At what strain along [100] under uniaxial stress is the band gap of Zn6TeS5 (Cm) equal to 0.84 eV, within 0.01 eV? We settle this with PBE calculations in SIESTA 5.4.2. Only the settings -2, -1, 0, +1 and +2 % can actually be computed here.

Starting at 0 %, we obtain 0.97 eV. Too high so far. A second run at -1 %, to learn the direction, gives 1.04 eV.

The last two runs, joined by a straight line, point to roughly +1.9 %. We take +2 %, the nearest option, which gives 0.83 eV. That meets the target, so we stop after three runs.

Here are all of these runs together, in the order in which we did them.

| strain (%) | band gap (eV) |
|---|---|
| 0 | 0.97 |
| -1 | 1.04 |
| 2 | 0.83 |